Which of these 12 crystals that contain phosphorus has a minimum direct gap of 2.9 eV, within 0.1 eV? I answered this with r2SCAN calculations in VASP, one candidate after another. The crystal structures were relaxed beforehand with PBEsol, not with the method used here.

Each candidate is listed with its mean atomic mass, known beforehand.

| candidate | structure | mean atomic mass (u) |
|---|---|---|
| AlGaIn3P5 | Imm2 | 59.6 |
| NaLaMg4P4 | P2/m | 38.3 |
| Al4Ga3As2P5 | R3m | 44.4 |
| Al2GaP3 | P3m1 | 36.1 |
| Ga2B2PN3 | Amm2 | 29.3 |
| Al3AsP2 | Imm2 | 36.3 |
| CaZn2AsP | P3m1 | 55.3 |
| GaAlP2 | R3m | 39.7 |
| Mg3P2 | P-3m1 | 27.0 |
| Cd3P2 | P4_2/nmc | 79.8 |
| HgPdP4 | Pc | 71.8 |
| Na2NbPO6 | R32 | 26.6 |

Among crystals that contain phosphorus, a higher mean atomic mass has mostly gone with a smaller minimum direct gap in earlier results, so I let that guide which candidate to try. Starting with GaAlP2, I obtain a minimum direct gap of 2.3 eV. The value falls short, so the next candidate is Mg3P2, with the lower mean atomic mass of 27.0 u. I get 2.5 eV. To bring the value up I go to a lower mean atomic mass: Na2NbPO6 at 26.6 u gives 2.9 eV. I stopped here, since this crystal fits the target of 2.9 eV.